Finding the right biaxial strain in the (001) plane for a target maximum zone-centre phonon frequency without LO shift in Au2Pb (cubic Laves)

For Au2Pb (cubic Laves), I searched for the biaxial strain in the (001) plane that sets its maximum zone-centre phonon frequency without LO shift to 126.38 cm⁻¹, within 0.50 cm⁻¹, using EAM in LAMMPS. Only the following settings could be computed: -2, -1, 0, +1 and +2 %.

My first run, at 0 %, gives 127.57 cm⁻¹. Too high, but a single run does not show which way the value moves. A second run at −2 % gives 133.41 cm⁻¹. Wrong direction. On the other side, at +2 %, the result is 122.82 cm⁻¹. The linear estimate from the last two runs is about +0.7 %. The nearest setting I can use is +1 %, which gives 125.14 cm⁻¹. In the end no setting did the job. 0 % and +1 % are neighbours in the range, and the target of 126.38 cm⁻¹ lies between their results, but neither lands within the tolerance. The closer of the two is 0 %, with 127.57 cm⁻¹. A straight line between them would reach the target at about +0.5 %.